## Finding the biaxial strain in the (0001) plane that gives Bi2Te3 (R-3m) a chosen density

For Bi2Te3 (R-3m), we search for the biaxial strain in the (0001) plane that brings the density to 7.89 g/cm³, accepting any result within 0.01 g/cm³. All runs use PBE+D3(BJ) in GPAW 26.7.0. Runs are available at -1, 0, +1 and +2 % and at no other settings.

The first run, at 0 %, gives 7.96 g/cm³.

The value obtained so far is too high. Since stretching a crystal usually lowers its density, the next run uses +1 %, which gives 7.89 g/cm³. This is within the tolerance, so the search is complete.